Which of 9 crystals of space group C222 that contain oxygen has a lattice parameter b of 10.413 Å, within 0.100 Å? To find out, I calculated the lattice parameter b of the candidates one at a time with r2SCAN in the unnamed code.

Each candidate's mean atomic mass, known in advance, is given below:

```
candidate   mean atomic mass (u)
Sn9Pb3O16                   69.5
TiSi2O6                     22.2
HfTi3O8                     37.5
Si3Sn9O16                   50.3
Zr2TiO6                     36.3
ZrSi4GeO12                  26.0
ZrHfMo2O8                   49.1
Ge3Sn9O16                   55.1
Zr3GeO8                     39.5
```

Among crystals of space group C222 that contain oxygen, a higher mean atomic mass has mostly gone together with a larger lattice parameter b in earlier results, and this guided the search.

Starting with Sn9Pb3O16, I obtained a lattice parameter b of 12.419 Å.

The result being too high, the next candidate was Zr3GeO8, which has a lower mean atomic mass (39.5 u). It gave 10.400 Å.

This is the crystal sought. The search took two runs in total.